### Nb4PC2S (P-6m2): adjusting the biaxial strain in the (0001) plane to obtain a set density

Using SevenNet-l3i5 in SevenNet, we searched for the biaxial strain in the (0001) plane at which the density of Nb4PC2S (P-6m2) came to 6.76 g/cm³, within 0.01 g/cm³. The only settings at which runs could be carried out were -2.4, -1.2, 0, +1.2 and +2.4 %.

A first run was made at -2.4 %. It gave 6.99 g/cm³. At this point the value was too high. From physics, stretching a crystal usually lowers its density. Following this, 0 % was run next and gave 6.83 g/cm³. From a straight line through the two most recent runs, the target lay at about +1.1 %. The next run was made at +1.2 %, the nearest available setting, and gave 6.76 g/cm³. This result was close enough to the target of 6.76 g/cm³, and the search was stopped after three runs.